Here the goal is a transverse strain of -0.3 % for Cr4AlCuSe8 (F-43m), within 0.1 %, and the setting to vary is strain along [110] under uniaxial stress. All runs use PBEsol in GPAW 26.7.0. Keep in mind that calculations could only be done for -2, -1, +1 and +2 %.

I began at -1 % and got 0.3 %. So far the result is too high, and a crystal that is stretched in one direction usually shrinks across it. That points to +1 %, and running it gave -0.3 %. With that, the target is met within tolerance and no further runs are needed.